### Share of Si replaced by Sn required for a target band gap in Si3GeO8 (Pmmm)

This entry documents a search for the share of Si replaced by Sn at which Si3GeO8 (Pmmm) attains a band gap of 1.779 eV (tolerance 0.200 eV), using PW91 in GPAW. Structural relaxation was carried out separately, with PBE, before the properties were computed. The search is restricted to the computed settings, namely 0, 33.3, 66.7 and 100 %.

Starting at 100 %, the value obtained is 0.448 eV. A value that is too low at the outermost setting leaves only one direction open. This was the outcome of the first run, and the search continued with 33.3 %, which gave 1.794 eV. As the result falls within the tolerance, the search is complete.